## Screening crystals that contain bismuth for a wanted minimum direct gap

The question is which of 11 crystals that contain bismuth reaches a minimum direct gap of 1.7 eV, to within 0.1 eV. Each candidate is calculated in turn using PBE+D3(BJ) in VASP 6.6.1. Before these calculations, the structures were relaxed with a different method, PBEsol. The following table gives the known mean atomic mass of each candidate.

```
candidate    structure  mean atomic mass (u)
LaAl2BiO6       P4/nbm                 49.78
Ba8Bi4H2O       I4/mmm                130.17
Bi2SO2          I4/mmm                 96.40
Bi2O3             R-3c                 93.19
SrMg2Bi2         P-3m1                110.84
Cs2AgBiIBr5       I4mm                110.91
BiPO4           P2_1/c                 50.66
AgBiO2            C2/m                 87.21
BiAsO4          P2_1/c                 57.98
CdBiBrO2        P2_1/m                 86.66
NaBiS2            R-3m                 74.02
```

Earlier results for crystals that contain bismuth show that those with a higher mean atomic mass mostly have a smaller minimum direct gap. This was used to guide the choice of the next candidate. For the first candidate, SrMg2Bi2, the result is 0.6 eV. Too low, so a crystal with a lower mean atomic mass is tried: CdBiBrO2, at 86.66 u, which gives 2.9 eV. A straight line through the last two results puts the target at a mean atomic mass of about 99.28 u. Of the remaining candidates, Bi2SO2 comes nearest (96.40 u), and it gives 1.6 eV. The result matches the target of 1.7 eV within the tolerance, so this crystal is the one sought.